Task: find which of 13 crystals that contain magnesium had a longitudinal speed of sound of 4.91 km/s, within 0.20 km/s. The longitudinal speed of sound was calculated with PET-MAD-S 1.6+D3(BJ) in UPET, one candidate at a time.

Listed below is the mean atomic mass of each candidate, known in advance.

| candidate | mean atomic mass (u) |
|---|---|
| Mg3CdSeS3 (P3m1) | 45.1 |
| Mg2GeSnN4 (Pc) | 37.0 |
| Mg3CdSe2S2 (Cm) | 50.9 |
| MgS (rock salt) | 28.2 |
| Mg6Te4SeS (C222) | 63.9 |
| MgSn2Br6 (P-31m) | 82.3 |
| MgCd4Te3Se2 (R3m) | 101.5 |
| MgTe (wurtzite) | 76.0 |
| Mg5Hg2Te6Se (Imm2) | 97.7 |
| MgZn4Se2S3 (R3m) | 54.0 |
| Mg2HgTe2Se (Imm2) | 97.2 |
| Mg5Te4S (I-4m2) | 66.4 |
| Mg2ZnCdTe4 (P-4m2) | 92.1 |

Earlier results for crystals that contain magnesium showed that those with a higher mean atomic mass mostly had a lower longitudinal speed of sound. This guided the choice of candidates.

1. Run 1 was on MgS. The longitudinal speed of sound came to 7.77 km/s.
2. The last result was above the target. Next was MgTe, chosen for its higher mean atomic mass of 76.0 u, and it gave 3.71 km/s.
3. Fitting a straight line to the last two results pointed to a mean atomic mass of about 61.9 u. Next was Mg6Te4SeS, with 63.9 u, the nearest available. Result: 4.16 km/s.
4. From a straight line through the last two points, the target lay at a mean atomic mass of about 43.7 u. Mg3CdSeS3, at 45.1 u, was the closest match left, and it gave 5.12 km/s.
5. A linear estimate gave a mean atomic mass of about 49.2 u for the target. Among the remaining crystals, Mg3CdSe2S2 (50.9 u) came nearest. It gave 4.80 km/s.

With 4.80 km/s, Mg3CdSe2S2 was close enough to 4.91 km/s. The search ended after five runs.